Out of 12 crystals of four elements, which one has a transverse speed of sound of 2.484 km/s, to within 0.080 km/s? I calculated the candidates one by one with MACE-MPA-0 in MACE.

Earlier calculations give the mean nearest-neighbour distance for every candidate, listed below.

```
candidate    structure  mean nearest-neighbour distance (Å)
SrZr2PbO6         Pmm2                                 2.17
NaLiAl2O4       C222_1                                 1.87
In2CuSbSe2       I-4m2                                 2.61
Ce2LuYO6            Pm                                 2.29
HfWSiGe           Pmmm                                 2.63
Sr2ZrSnO6       P4/mmm                                 2.23
Si2Ge3Sn2C        Pmm2                                 2.24
HfCoNiSi2         C2/m                                 2.37
Al6InSb5P2         R3m                                 2.57
CoNi2Cu3Sn2         Pm                                 2.60
MgZn6CdO8           Cm                                 2.01
LuGa2InO6           Cm                                 1.96
```

Earlier results show that, for crystals of four elements, those with a larger mean nearest-neighbour distance mostly have a lower transverse speed of sound. The choice of candidates follows this. For the first calculation I took NaLiAl2O4. The result is 4.264 km/s. Since the result is too high, I moved to a crystal with a larger mean nearest-neighbour distance, namely HfCoNiSi2 (2.37 Å), which gives 3.152 km/s. This is too high. Going to a larger mean nearest-neighbour distance leads to CoNi2Cu3Sn2, at 2.60 Å, which gives 2.181 km/s. From a straight line through the two most recent results, the target should sit at a mean nearest-neighbour distance of about 2.53 Å. The best match left is Al6InSb5P2 at 2.57 Å, giving 2.450 km/s. So this is the one, and the search ends after four runs.